Objective: the shear strain between [001] and [110] at which ZrTaC2 (P4/mmm) has a maximum zone-centre phonon frequency without LO shift of 642.25 cm⁻¹, to within 0.70 cm⁻¹. Method: PET-OMAD-S as implemented in UPET. Calculations are available only at the following settings: 0, +2.25, +4.5 and +6.75 %.

An initial run at 0 % gives 636.22 cm⁻¹. With the first result, obtained at the end of the range, lying below the target, the remaining candidates all lie on one side. +2.25 % follows and yields 642.46 cm⁻¹. This lies within the tolerance, and the search ends.